Which pressure gives HC2 (P2_1/c) the wanted minimum direct gap

Calculations with LDA in CP2K 2026.2 serve to determine the pressure at which HC2 (P2_1/c) reaches a minimum direct gap of 2.279 eV, within 0.020 eV. The crystal structures had been relaxed with HSE06+D3 before these calculations. The accessible settings are limited to 0, 2, 4 and 6 GPa, and no intermediate values can be run.

Starting at 0 GPa, the result is 2.587 eV. With the first run at the end of the available range and its result too high, all remaining candidates lie on one side. 2 GPa is tried next and gives 2.442 eV. From a linear estimate through the last two runs, the target lies near 4.2 GPa. The run at 4 GPa, the closest available, gives 2.343 eV. A straight line through the last two runs reaches the target at about 5.3 GPa. The nearest available setting is 6 GPa, which gives 2.269 eV. This is within the tolerance of the target, and the search ends.